We sought the biaxial strain in the (100) plane at which the maximum zone-centre phonon frequency without LO shift of Si3Ge (P2/m) reaches 515 cm⁻¹, within 2 cm⁻¹, using r2SCAN calculations in the unnamed code. Within this study, runs can be made at -2.4, -1.6, -0.8 and 0 % and at no other setting.

We started at −2.4 %, which gives 527 cm⁻¹. −0.8 % was tried next, because the first run, made at the end of the range of settings, gave a value that was too high and left candidates on one side only. It gave 510 cm⁻¹. From a straight line through the two most recent points, the target lies at roughly −1.27 %. At −1.6 %, the closest setting available, we obtain 518 cm⁻¹. Linear interpolation between the results for the adjacent settings −1.6 % and −0.8 % reaches the target of 515 cm⁻¹ at about −1.30 %, but no available setting lies there. Both results fall outside the tolerance, and the closer one, 518 cm⁻¹, belongs to −1.6 %.

Below, each run discussed in this section is listed in the sequence in which it was made.

<table>
<tr><th>strain (%)</th><th>max. phonon at Γ, no LO shift (cm⁻¹)</th></tr>
<tr><td>−2.4</td><td>527</td></tr>
<tr><td>−0.8</td><td>510</td></tr>
<tr><td>−1.6</td><td>518</td></tr>
</table>